**The lattice parameter c of Al6AsP5 (P3m1) as a function of pressure: locating the target**

For Al6AsP5 (P3m1), we are looking for the pressure that gives a lattice parameter c of 18.9423 Å within 0.0100 Å. Each run is a PBEsol calculation in GPAW 26.7.0. The available settings are 0, 1, 2 and 3 GPa, and nothing in between can be run.

The first run, at 0 GPa, gives 19.0840 Å. Our current value is too high, and pressure usually shortens the lattice parameters. That tells us which side to search, so the next setting was 2 GPa, giving 18.9401 Å. With that inside the tolerance, we can stop. The search used two runs altogether.